Which of 11 crystals that contain cobalt has a maximum zone-centre phonon frequency without LO shift of 254 cm⁻¹, within 9 cm⁻¹? Maximum zone-centre phonon frequency without LO shift is calculated for one candidate at a time with PET-OMat-S in UPET.

The following table lists the known mean atomic mass of each candidate.

| candidate | structure | mean atomic mass (u) |
|---|---|---|
| CdCoF4 | Cmmm | 41 |
| Co5Ir3 | Cmm2 | 109 |
| Co2Cu | I4/mcm | 60 |
| CoCuSn4 | P4/mmm | 100 |
| CoNi3Pt2 | C2/m | 104 |
| FeCoAgPb | F-43m | 107 |
| Al4Co2RhRu | Pmm2 | 54 |
| Co3Si2Ge | Cmmm | 51 |
| TiTaCo2Ru2 | Imm2 | 91 |
| MnFeCoNi9 | Amm2 | 58 |
| Co4Ni3W | P-4m2 | 74 |

For crystals that contain cobalt, earlier results indicate that the maximum zone-centre phonon frequency without LO shift is mostly lower where the mean atomic mass is higher. Candidates are selected accordingly.

Candidate 1: Co3Si2Ge, result 331 cm⁻¹. Above target. A candidate with a higher mean atomic mass is taken: Co4Ni3W, mean atomic mass = 74 u, giving 250 cm⁻¹. This crystal is the one that was looked for.